Among 12 point defects in crystals that contain aluminium, a crystal with a substitution energy of 1.446 eV, within 0.100 eV, was sought. Candidates were calculated one after another with r2SCAN in VASP 6.6.1.

Before the search, the change in volume per atom of each candidate was known from earlier calculations. The values were these.

| candidate | crystal structure | defect | change in volume (%) |
|---|---|---|---|
| YScAl4N6 | Cm | S-doped, cell of 36 atoms | 3.20 |
| Al3Ga3PN5 | P3m1 | Mg-doped, cell of 36 atoms | 0.71 |
| Sc2AlInN4 | Pmm2 | Cd-doped, cell of 32 atoms | 2.79 |
| AlCuO2 | R-3m | Mn-doped, cell of 28 atoms | 0.84 |
| AlCuS2 | I-42d | Pb-doped, cell of 32 atoms | 3.51 |
| Ga3AlAs4 | P3m1 | Bi-doped, cell of 32 atoms | 2.18 |
| Al5InSb6 | Pm | Ge-doped, cell of 24 atoms | -1.93 |
| Ti3Al | P6_3/mmc | Ge-doped, cell of 24 atoms | -0.73 |
| TiAl | C2/m | Nb-doped, cell of 36 atoms | 0.24 |
| Al4SbAs3 | Pmm2 | Te-doped, cell of 32 atoms | -0.29 |
| Nb3Al | Pm-3n | Sn-doped, cell of 32 atoms | 0.91 |
| Al3Pt2 | P-3m1 | Ge-doped, cell of 30 atoms | 0.20 |

For point defects in crystals that contain aluminium, earlier results showed that the substitution energy was mostly higher where the change in volume per atom was larger. The search made use of this. The search started with Te-doped Al4SbAs3, for which the result was 0.563 eV. A result that low called for a larger change in volume per atom. The next candidate, Mg-doped Al3Ga3PN5, with a change in volume per atom of 0.71 %, gave 0.646 eV. The value lay below the target. Sn-doped Nb3Al, with a larger change in volume per atom of 0.91 %, was calculated next and gave 0.042 eV. Sn-doped Nb3Al did not follow the expected trend. Its result lay further from the target, showing that more than the change in volume per atom mattered, and the search continued from there. Since the value was below the target, the search moved to a larger change in volume per atom with Bi-doped Ga3AlAs4, at 2.18 %, which gave 1.428 eV. The result matched the target of 1.446 eV within the tolerance, so this crystal was the one sought.